Searching among crystals of space group P6/mmm that contain silicon for a given bulk modulus

This search looked for a crystal among 8 crystals of space group P6/mmm that contain silicon with a bulk modulus of 219.3 GPa, within 4.0 GPa. The bulk modulus was computed one candidate at a time, with PBEsol in the unnamed plane-wave code. Before the search, the mean nearest-neighbour distance of each candidate was collected from earlier calculations:

```
candidate  mean nearest-neighbour distance (Å)
TaSi2                                     2.55
NbSi2                                     2.56
LuRu3Si2                                  2.52
ThSi2                                     2.62
SrSi2                                     2.67
LaPd2Si3                                  2.65
ZrCo6Si6                                  2.35
ThRu3Si2                                  2.54
```

Earlier results showed a trend for crystals of space group P6/mmm that contain silicon: those with a larger mean nearest-neighbour distance mostly had a lower bulk modulus. This guided which candidate was tried.

The first candidate was LaPd2Si3, with a calculated bulk modulus of 132.8 GPa. To bring the value up, a candidate with a smaller mean nearest-neighbour distance was needed. The choice was LuRu3Si2, at 2.52 Å, and its result was 204.1 GPa. This was too low, so a crystal with a smaller mean nearest-neighbour distance was chosen next: ZrCo6Si6, whose mean nearest-neighbour distance was 2.35 Å. It gave 220.5 GPa. This crystal was therefore the one sought, found after three runs.